Selecting from crystals that contain aluminium by formation energy

The question is which of 13 crystals that contain aluminium has a formation energy of −2.811 eV/atom, within 0.100 eV/atom. The formation energy is calculated for one candidate at a time with r2SCAN in VASP.

Each candidate's mean nearest-neighbour distance, known from earlier calculations, appears in the following table.

```
candidate,structure,mean nearest-neighbour distance (Å)
YAlIn2O6,R3,2.01
La2ScAlO6,P4/mmm,2.07
LuAl4In3O12,R3,1.93
Al4In2Sb3As3,Cm,2.56
Cs2Al2As2O7,Imm2,1.97
AlGa4As3P2,Cm,2.39
YAl3Sb4,Pmm2,2.72
AlGaAg2S4,I-42m,2.34
AlSiP3,Pnma,2.25
Al3GaSb2As2,P3m1,2.52
Al2InAs2P,Imm2,2.45
Al4PN3,R3m,1.94
Nb2AlC,R-3m,2.36
```

Among crystals that contain aluminium, a larger mean nearest-neighbour distance has mostly gone with a higher formation energy in earlier results. The choice of candidates follows this trend.

1. Starting with Al2InAs2P, the calculation gives −0.554 eV/atom.
2. The value lies above the target, so the search turns to a smaller mean nearest-neighbour distance and takes Al4PN3, at 1.94 Å. This gives −1.162 eV/atom.
3. Too high. Next comes LuAl4In3O12, whose mean nearest-neighbour distance is smaller, at 1.93 Å, and its result is −2.818 eV/atom.

Its value matches the target of −2.811 eV/atom within the tolerance, so the search ends here.